The question is which of 10 crystals that contain niobium has a density of states near the Fermi level of 0.821 states/eV per atom, within 0.030 states/eV per atom. The density of states near the Fermi level is calculated with PBEsol in SIESTA 5.4.2, one candidate at a time. The crystal structures were relaxed beforehand with r2SCAN, not with the method used for these values. For each candidate the mean atomic mass is already available:

\begin{tabular}{lr}
\hline
candidate & mean atomic mass (u) \\
\hline
Nb2CuRu (P4/mmm) & 88 \\
Ta3NbSi2 (Fmm2) & 115 \\
NbN (P6\_3/mmc) & 53 \\
TiNb2N3 (Immm) & 46 \\
Sr2TiNbO6 (P4/mmm) & 41 \\
Nb3Co3Si2Ge (P-6) & 65 \\
Nb3VC2N2 (R3m) & 48 \\
NbN (WC type) & 53 \\
NbPt8 (I4/mmm) & 184 \\
TiNbCu4 (Amm2) & 66 \\
\hline
\end{tabular}

For crystals that contain niobium, previous results suggest that the mean atomic mass and the density of states near the Fermi level tend to rise together. So a candidate with a higher mean atomic mass is likely to have a higher density of states near the Fermi level as well. Starting with TiNbCu4, the result is 0.655 states/eV per atom. Too low. A higher mean atomic mass should help, so Nb2CuRu is next, with a mean atomic mass of 88 u, and it gives 0.817 states/eV per atom. So this crystal is the one, found after two runs.